The task is to find the strain along [001] under uniaxial stress at which the mean nearest-neighbour distance of ScNbO4 (P2/c) reaches 1.938 Å, within 0.001 Å. This is determined by calculations with HSE06 in the unnamed plane-wave code. Only the settings -2, -1, 0, +1 and +2 % can be run.

The search starts at 0 %, with a result of 1.935 Å.

Stretching a crystal usually moves its atoms apart, and the value so far is too low. The next run accordingly uses +2 % and yields 1.941 Å.

The linear estimate is +1.0 %. The next run is therefore at +1 %, and it gives 1.938 Å.

The deviation from the target is within the tolerance, which ends the search.